Among 13 crystals that contain silicon, a crystal with a band gap of 4.36 eV within 0.20 eV is sought. The band gap is obtained for one candidate after another from LDA calculations in GPAW 26.7.0. All crystal structures had been relaxed with PBE before the present calculations were made.

For all candidates, the mean atomic mass is available in advance, as given in the following table.

```
candidate    structure  mean atomic mass (u)
ZrHfSi2O8        I-4m2                 37.82
Si2SnO6             C2                 30.10
Si5Ge6Sn            Pm                 57.91
Ti4Si3Ge          Fmmm                 43.54
Ca2SiCO6           R32                 21.62
SiGeSn2           Pmm2                 84.53
CoNi2PtSi4          Pm                 60.47
CoNi2Si3Ge3       Imm2                 53.16
HfSi2GeO8           Cm                 36.27
Co2SiSn           Imm2                 66.17
SiGe2Pb         Pmn2_1                 95.14
Si3N4             P31c                 20.04
SiGe              Ama2                 50.36
```

Within crystals that contain silicon, earlier results show a smaller band gap for most of those with a higher mean atomic mass. This serves as a guide in choosing among the candidates.

1. For Si5Ge6Sn, the first candidate, the calculated band gap is 0.16 eV.
2. Since the result falls short of the target, the next candidate should have a lower mean atomic mass. This is Si3N4 (20.04 u), which gives 4.50 eV.

This crystal meets the target of 4.36 eV within the tolerance and is the one sought.